The question is which of 12 crystals of space group R3m has a minimum direct gap of 0.43 eV, within 0.10 eV. The minimum direct gap is calculated with PBE in GPAW 26.7.0, one candidate at a time. Each crystal structure was first relaxed with rev-vdW-DF2. The present values were calculated afterwards.

For each candidate, the mean atomic mass is already known. It is given below.

| candidate | mean atomic mass (u) |
|---|---|
| Bi2TeO2 | 115.5 |
| GePbP2 | 85.4 |
| WS2 | 82.7 |
| WSe2 | 113.9 |
| BN | 12.4 |
| B2SeC | 28.2 |
| SnPbTeS | 121.4 |
| SnPbSeC | 104.2 |
| AgBiNCl | 91.6 |
| WO2 | 71.9 |
| Ga2PCl | 51.5 |
| SrSnS3 | 60.5 |

Earlier results for crystals of space group R3m show a trend. Those with a higher mean atomic mass mostly have a smaller minimum direct gap. This guides the choice of candidates. The search starts with Ga2PCl. The calculated minimum direct gap is 1.82 eV. The value lies above the target. So the next candidate should have a higher mean atomic mass. AgBiNCl is chosen, at 91.6 u. Its result is 1.35 eV. Since the value is too high, Bi2TeO2 follows. Its mean atomic mass of 115.5 u is higher. The calculation gives 0.48 eV. This is the crystal looked for. The search concludes.